**Matching a wanted longitudinal speed of sound across crystals of space group C2/m**

We search 15 crystals of space group C2/m for a longitudinal speed of sound of 5.0 km/s, allowing 0.2 km/s. One candidate at a time is calculated with MACE-MPA-0 in MACE. From earlier calculations, the candidates have the following volumes per atom:

| candidate | volume per atom (Å³) |
|---|---|
| TiSiSn2O8 | 10.9 |
| KTl2Bi3S6 | 28.0 |
| Zr4VCr2N7 | 10.9 |
| Ta2NbAl9 | 15.3 |
| ZrHfTi2N4 | 10.8 |
| Pd2W3Si4 | 14.1 |
| Ba2TaBiO6 | 16.3 |
| MgZn2Cd2O5 | 11.5 |
| Ca10ZnCdO12 | 13.7 |
| LuAlSe3 | 24.2 |
| NbW6 | 16.3 |
| ScAlIn2N4 | 11.5 |
| CoNi4 | 10.9 |
| MnCoNi6 | 11.2 |
| Zn6Se5S | 18.8 |

Earlier results hold a useful trend for crystals of space group C2/m. Their longitudinal speeds of sound mostly fall as their volumes per atom rise, so a larger volume per atom points to a lower longitudinal speed of sound, and this guides the choice.

For the first candidate, LuAlSe3, the result is 3.3 km/s. This is too low, so the next candidate has a smaller volume per atom: Zn6Se5S, at 18.8 Å³. It gives 4.5 km/s. The result is too low. With a smaller volume per atom of 16.3 Å³, Ba2TaBiO6 is next and gives 4.9 km/s. The match is within the tolerance, so the search over crystals is complete.